The question was at which share of O replaced by N the lattice parameter a of V2O5 (C2/c) reached 11.918 Å, within 0.005 Å. It was answered with r2SCAN calculations in the unnamed plane-wave code. Runs were available for 0, 3.33, 5 and 10 %, and only for these.

The run at 3.33 % came first and yielded 11.892 Å. The first value fell short of the target, and a second run at 10 % was needed to find the direction. It gave 11.956 Å.

A linear estimate from the last two runs put the target at about 6.0 %. The run was made at 5 %, the closest setting available, and gave 11.917 Å. This was within the tolerance, and the search ended after three runs.